The goal is to find the biaxial strain in the (0001) plane at which the minimum direct gap of MgZnSn2O6 (R3) comes to 4.80 eV, give or take 0.02 eV. The tool for this is PBE0@PBE, run in GPAW. A separate method, PBEsol, was used to relax the structures first. The calculations could be run only at -1.5, -0.75, 0, +0.75 and +1.5 %.

At +1.5 %, the first calculation yields 4.48 eV. The first result, from an end of the range, was too low. All remaining settings lie on one side of it. The next choice is +0.75 %. That run returns 4.57 eV. A straight line through the last two runs reaches the target at about -1.17 %. The nearest available setting is -1.5 %, which gives 4.79 eV. This meets the target closely enough, and the search ends.

All of the calculations described so far appear below. They are listed in the order they were run.

<table>
<tr><th>strain (%)</th><th>minimum direct gap (eV)</th></tr>
<tr><td>1.5</td><td>4.48</td></tr>
<tr><td>0.75</td><td>4.57</td></tr>
<tr><td>-1.5</td><td>4.79</td></tr>
</table>